Here we look for a crystal with a lattice parameter a of 5.38 Å, within 0.04 Å, among 10 crystals of space group Pa-3. One candidate at a time is calculated with PBE using the unnamed code. As a starting point, the known mean atomic mass of every candidate is listed in the table below.

| candidate | mean atomic mass (u) |
|---|---|
| ReTe2 | 147 |
| MoTe2 | 117 |
| PdTe2 | 121 |
| RuS2 | 55 |
| MnTe2 | 103 |
| PdSe2 | 88 |
| PtBi2 | 204 |
| FeS2 | 40 |
| RuTe2 | 119 |
| PtAs2 | 115 |

Since earlier results for crystals of space group Pa-3 show that a higher mean atomic mass mostly comes with a larger lattice parameter a, the mean atomic mass gives us a hint about where to look.

As a first try, RuS2 gives 5.65 Å. Because the result is too high, we choose FeS2, whose mean atomic mass of 40 u is lower. Its result is 5.40 Å. This crystal matches the target, which ends the search after two runs.